Consider InS (Pnnm). Calculations with PBEsol in VASP are used to find the share of S replaced by Se at which its density equals 5.778 g/cm³, to within 0.050 g/cm³. Runs are available only at 0, 12.5, 50, 75 and 100 %, and no intermediate settings may be used.

Starting at 75 %, we find 6.051 g/cm³. That lies too high, but with only one result we cannot yet tell which way to move. A second run at 50 % gives 5.784 g/cm³. At 50 % we obtain 5.784 g/cm³, within the tolerance of the target, and the search is complete after two runs.